For Na2MoO4 (spinel), the biaxial strain in the (111) plane that gives a volume per atom of 13.71 Å³ within 0.03 Å³ is determined with PBE, using VASP. Runs are possible only at the following settings: -1.5, -0.75, 0, +0.75 and +1.5 %.

A value of 14.24 Å³ results from the initial run at +1.5 %. Because stretching a crystal usually gives it more volume, and the value so far is too high, the search was moved to 0 %. A value of 13.98 Å³ was found.

The last two runs, joined by a straight line, point to about -1.56 %. The nearest setting that can be used is -1.5 %, where 13.73 Å³ is found. This is within the tolerance, and the search ends after three runs.